## A crystal with a set mean nearest-neighbour distance among crystals of space group Amm2

One at a time, 16 crystals of space group Amm2 are calculated with LDA in CP2K 2026.2 until one reaches a mean nearest-neighbour distance of 2.5760 Å, within 0.0300 Å.

Known mean atomic masses of the candidates:

```
candidate   mean atomic mass (u)
ZnHg3Te4                     147
Al2In2SbP3                    62
AlCuSe2                       62
AlB3As4                       45
ScAl3N4                       23
MnNi                          57
Ga2In2Sb3P                    96
In4Sb3As                     112
Sc2AlGaAs4                    61
ZnCdSeS                       72
AlB5N6                        14
ZnHg3S4                       99
ZnHg3Se4                     123
Al2In2As3P                    67
Si7Ge                         34
La2I3F3                       89
```

The choice draws on earlier results for crystals of space group Amm2: there, a higher mean atomic mass usually comes with a larger mean nearest-neighbour distance.

The first run, on ZnHg3Te4, yields 2.7130 Å.

Too high, so the search moves to a lower mean atomic mass and takes In4Sb3As (112 u), which yields 2.7126 Å.

Since the result lies above the target, Ga2In2Sb3P comes next, with a lower mean atomic mass of 96 u. Its value is 2.5598 Å.

This crystal fits the target, and no further candidates are needed.